For LiCl (rock salt), the pressure is sought that brings the minimum direct gap to 7.430 eV, within 0.010 eV, using revPBE+D3(BJ) calculations in CP2K 2026.2. No setting other than 0, 1.5, 3, 4.5 and 6 GPa can be run.

A first calculation at 1.5 GPa returns 7.205 eV.

One run cannot show the direction for a value below the target. A run at 4.5 GPa is added and gives 7.403 eV.

Still short of the target after a step in the right direction. Going on to 6 GPa gives 7.432 eV.

Result: 6 GPa, giving 7.432 eV, which meets the target after three runs.

By interpolation, the setting for exactly 7.430 eV is about 5.90 GPa.